### Screening crystals of four elements by maximum zone-centre phonon frequency without LO shift

Using r2SCAN in VASP, we calculate the maximum zone-centre phonon frequency without LO shift of 16 crystals of four elements one at a time until one reaches 357.0 cm⁻¹, within 30.0 cm⁻¹. We already know the volume per atom of each candidate from previous calculations. The values are as follows.

| candidate | structure | volume per atom (Å³) |
|---|---|---|
| SnPbSeS | Pmm2 | 27.575 |
| Ba2TaRuO6 | Fm-3m | 13.370 |
| Al3SbAsP | Cm | 24.065 |
| Cu2HgSiSe4 | I-42m | 22.553 |
| CsGeI2Br | Pmmm | 39.395 |
| ZrTiPd2Sn2 | P-4m2 | 20.579 |
| AlGaIn2As4 | P-4m2 | 25.506 |
| KSnPBr2 | P-6m2 | 31.981 |
| CdHgTeSe | R3m | 32.240 |
| In3SbAsP | Cm | 29.584 |
| AgCSN | P6_3mc | 22.552 |
| La2ScAlO6 | P4/mmm | 12.026 |
| AlInSbAs | P3m1 | 28.750 |
| Al4Sb2AsP | Cm | 25.425 |
| Ga2InSbAs2 | P3m1 | 26.779 |
| Sr2ZrPbO6 | Fm-3m | 14.691 |

For crystals of four elements, earlier results link a larger volume per atom to a lower maximum zone-centre phonon frequency without LO shift in most cases. We let this steer the search. The first candidate is AgCSN. It gives 2247.3 cm⁻¹. We need a lower value, so we choose CsGeI2Br, with a larger volume per atom of 39.395 Å³. Its result is 135.8 cm⁻¹. The value is too low. Next comes KSnPBr2, whose volume per atom of 31.981 Å³ is smaller, and it gives 352.3 cm⁻¹. The result lies within the tolerance of the target, which makes this the crystal we seek.